Target for SiGe5N8 (I-4): a strain normal to the plane of 1.8 %, within 0.3 %. I vary the biaxial strain in the (001) plane and calculate each setting with MACE-MPA-0+D3(BJ) in MACE 0.3.16. I can only run the calculations at -3, -1.5, +1.5 and +3 %.

The first setting I try is +1.5 %. Result: −1.6 %. The last result is too low, and a crystal that is stretched in a plane usually gets thinner across it. I therefore chose −3 % as the next setting. Result: 3.6 %.

From a straight line through the last two runs the target should lie at about −1.4 %. At −1.5 %, the closest I can use, I get 1.8 %. This is close enough to 1.8 %, and the search ends.